Target: a volume per atom of 9.35 Å³ for MgO (rock salt), within 0.03 Å³. The setting varied is biaxial strain in the (111) plane, and the volume per atom is calculated with PBEsol using Quantum ESPRESSO. Runs are available only at -1.5, 0, +1.5 and +3 %.

The first run, at +1.5 %, gives 9.60 Å³. So far the value is too high, and stretching a crystal usually gives it more volume. On that basis 0 % is next. Outcome: 9.37 Å³. Since this is within tolerance, the search ends after two runs.